Among 9 crystals that contain platinum I want to find one with a density of states near the Fermi level of 0.54 states/eV per atom, within 0.02 states/eV per atom. The density of states near the Fermi level is computed with r2SCAN in the unnamed code for one candidate after another. I already know the mean atomic mass of all candidates. Here it is:

```
candidate    structure  mean atomic mass (u)
AgPt            P4/mmm                   151
TaPt6Mo          P-6m2                   181
AuPtSn8           C222                   134
AlCuPt2           P3m1                   120
CaPt2      cubic Laves                   143
ZrPtGe2         P4/nmm                   108
CuPt3             Cmmm                   162
VPt3            I4/mmm                   159
FePdPt2         P4/mmm                   138
```

Earlier results for crystals that contain platinum show that those with a higher mean atomic mass mostly have a higher density of states near the Fermi level. I use this to guide my choice.

To begin, I calculate ZrPtGe2 and obtain a density of states near the Fermi level of 0.48 states/eV per atom. Too low, then. I move to AlCuPt2, whose mean atomic mass is higher at 120 u, and get 0.34 states/eV per atom. The rule of thumb does not hold for AlCuPt2, whose result moved away from the target. Evidently the mean atomic mass is not everything. The search goes on. Since the value lies below the target, I choose a crystal with a higher mean atomic mass. This is AgPt (151 u), which gives 0.54 states/eV per atom. With 0.54 states/eV per atom, AgPt meets the target. I needed three runs to get there.